Which of these 14 crystals that contain lead reaches a minimum direct gap of 2.19 eV, within 0.09 eV? We find out by running r2SCAN+rVV10 in the unnamed plane-wave code on one candidate after another. For reference, these are the formation energies of the candidates from earlier calculations.

| candidate | formation energy (eV/atom) |
|---|---|
| Li2WPbO6 (P4/m) | -1.790 |
| SnPbBr4 (P4/nmm) | -0.997 |
| CaPbO3 (R-3) | -2.023 |
| TiSnPb2O6 (Fm-3m) | -2.113 |
| ZnPbTe2 (P3m1) | -0.338 |
| PbO (P6_3mc) | -1.192 |
| HfAl2PbO6 (P4/mmm) | -2.805 |
| Cs2MgPbBr6 (Pmm2) | -1.836 |
| Pb3SO6 (Cmcm) | -1.476 |
| ZrTiPb2O6 (Fm-3m) | -2.656 |
| ScPbPBr2 (P-6m2) | -0.852 |
| MgPbO3 (R3c) | -1.855 |
| CdPbS2 (I4/mcm) | -0.660 |
| ZrSnPb2O6 (Fm-3m) | -2.196 |

Among crystals that contain lead, a higher formation energy mostly goes with a smaller minimum direct gap, according to earlier results. That helps us pick the next candidate.

Our first calculation, for TiSnPb2O6, gives 3.10 eV.

The value is too high. Going to a higher formation energy, the next candidate is Pb3SO6 at -1.476 eV/atom, giving 3.13 eV.

The result for Pb3SO6 moved away from the target, against the rule of thumb, so the formation energy is not all that counts. We carry on with the search. Since the result is above the target, we pick CdPbS2, with a higher formation energy of -0.660 eV/atom. Result: 0.31 eV.

The last two results, joined by a straight line, suggest a formation energy of about -1.204 eV/atom. Nearest among the rest is PbO with -1.192 eV/atom, and it comes out at 2.23 eV.

This crystal meets the target, and we stop after four runs.